Searching films with (010) faces for a target ionisation energy

The search covers 13 films with (010) faces. The goal is an ionisation energy within 0.10 eV of 7.46 eV, computed with PBEsol in VASP for one candidate after another. Each candidate's mean nearest-neighbour distance is already available from earlier calculations, as shown here.

| candidate | crystal structure | film | mean nearest-neighbour distance (Å) |
|---|---|---|---|
| AlIn2SbAs2(010) | Imm2 | 8.7 Å | 2.59 |
| GaIn3N4(010) | Cm | 5.2 Å | 2.00 |
| As2Te2S(010) | Cm | 3.9 Å | 2.44 |
| Li5BrCl4(010) | Immm | 5.1 Å | 2.44 |
| Ga4Sb2AsP(010) | Cm | 8.3 Å | 2.44 |
| Al2Ga3Sb4As(010) | Cm | 4.3 Å | 2.53 |
| Mg2ZnO3(010) | Immm | 4.2 Å | 2.10 |
| TaAlO4(010) | Pbcn | 5.6 Å | 1.80 |
| Zn2CdO3(010) | Imm2 | 10.0 Å | 1.96 |
| AlIn2As2P(010) | Imm2 | 18.7 Å | 2.48 |
| ZrGeO4(010) | Cmmm | 6.7 Å | 1.91 |
| Al3GaP4(010) | Cm | 9.6 Å | 2.33 |
| AlGa2AsP2(010) | Imm2 | 3.9 Å | 2.31 |

The choice follows a trend from earlier results for films with (010) faces: where the mean nearest-neighbour distance is larger, the ionisation energy is mostly lower.

For Mg2ZnO3(010), the first candidate, the calculated ionisation energy is 5.06 eV. The last result is below the target, so TaAlO4(010) follows, whose mean nearest-neighbour distance of 1.80 Å is smaller. It yields 7.55 eV. TaAlO4(010) gives 7.55 eV and thus meets the target of 7.46 eV.